Task: among 8 crystals that contain copper, find one with a c-axis lattice thermal conductivity at 300 K of 6.5 W/(m K), within 0.5 W/(m K). Method: PET-OMAD-S. Program: UPET. One candidate per run. Known values of Debye temperature from earlier calculations are given in the table for each candidate.

| candidate | structure | elastic Debye temperature (K) |
|---|---|---|
| InCuSe2 | I-42d | 215.3 |
| Cu3SbTe4 | I-42m | 184.2 |
| CuInS2 | P-4m2 | 268.6 |
| In2CuAsTe2 | I-4m2 | 200.1 |
| InCuSe2 | P3m1 | 207.3 |
| AlCuO2 | P6_3/mmc | 599.3 |
| In2CuAsS2 | I-4m2 | 247.7 |
| Zn2AlCuS4 | I-42m | 370.5 |

Earlier results for crystals that contain copper show a trend. Those with a higher Debye temperature mostly have a higher c-axis lattice thermal conductivity at 300 K. This guides the choice of candidates.

Run 1 is for AlCuO2. It gives 47.2 W/(m K).

Too high. So the next candidate has a lower Debye temperature. This is InCuSe2 (I-42d), at 215.3 K. Result: 5.8 W/(m K).

Too low. So the next candidate has a higher Debye temperature. This is In2CuAsS2, at 247.7 K. Result: 4.5 W/(m K).

This step went away from the target, although the rule of thumb said otherwise. So the Debye temperature does not explain everything. In2CuAsS2 is set aside, and the search continues. Since the value falls short of the target, the next candidate should have a higher Debye temperature. This is CuInS2, at 268.6 K, which yields 6.7 W/(m K).

This crystal meets the target. The search is complete.